At which shear strain between [100] and [001] does the mean nearest-neighbour distance of WMo3S8 (Imm2) come to 2.400 Å, within 0.001 Å? Calculations with PBE+D3(BJ) in VASP are used to answer this. Calculations are available only at the following settings: 0, +1.8, +3.6 and +5.4 %.

At +5.4 %, the first run yields 2.381 Å. The search proceeds to +1.8 % and obtains 2.394 Å. This follows from the first run, made at the edge of the range, having returned too low a value, which left only one side to explore.

The last two runs, joined by a straight line, point to about +0.1 %. The nearest setting that can be used is 0 %, giving 2.400 Å. This value is acceptable, being within the tolerance, and the search concludes with three runs in all.

All of the runs mentioned so far are collected below, in the sequence in which they were made.

```
strain (%),mean nearest-neighbour distance (Å)
5.4,2.381
1.8,2.394
0,2.400
```